The aim is to find the pressure that brings the minimum direct gap of H12C22SN2O2 (P-1) to 0.639 eV, within 0.020 eV. This is done by a sequence of calculations with optB88-vdW in CP2K. The crystal structures had been relaxed beforehand with rVV10. The settings open to calculation are restricted to 0, 1, 2, 3 and 4 GPa.

The first run, at 0 GPa, gives 0.968 eV. A value that is too high was obtained in the first run, which used the end point of the range of settings. The remaining settings all lie on one side of it, and 1 GPa is taken next. It gives 0.828 eV. If the last two runs are joined by a straight line, the target is reached at about 2.3 GPa. The nearest setting that can be used is 2 GPa, where the value is 0.748 eV. From a straight line through the two most recent results, the target is expected at about 3.4 GPa. At 3 GPa, the closest setting available, 0.651 eV is obtained. The deviation from the target of 0.639 eV is within the tolerance, so the search stops here, after four runs in all.